## Finding the share of Ge replaced by C that gives Si4Ge3Sn (P3m1) its wanted density

The aim is to find the share of Ge replaced by C at which Si4Ge3Sn (P3m1) attains a density of 4.098 g/cm³, to within 0.004 g/cm³. Calculations with PET-MAD-S 1.6 in UPET provide the answer. Only the settings 0, 33.3, 66.7 and 100 % enter the calculations, so the answer must come from among them.

A first run at 33.3 % returns 4.086 g/cm³.

The first value is too low, but the way up is not yet clear. A run at 0 % gives 4.097 g/cm³. The value now falls within the tolerance, which ends the search after two runs.